Dependence of the mean nearest-neighbour distance of MgS (P6_3mc) on the biaxial strain in the (0001) plane

Calculations with PBE+D3(BJ), performed in VASP, are used to find the biaxial strain in the (0001) plane at which MgS (P6_3mc) has a mean nearest-neighbour distance of 2.4135 Å, allowing a deviation of 0.0010 Å. Calculations are available only at the settings -2, -1, 0, +1 and +2 %.

At 0 %, the first calculation yields 2.4334 Å.

It is established that stretching a crystal usually moves its atoms apart. Since the value so far is too high, the search moved to -1 %, where the calculation gave 2.4232 Å.

The last two results, joined by a straight line, point to about -2.0 %. Since the nearest available setting is -2 %, the next run is made there. It gives 2.4131 Å.

Since this value is within the tolerance of the target value, no further runs are needed.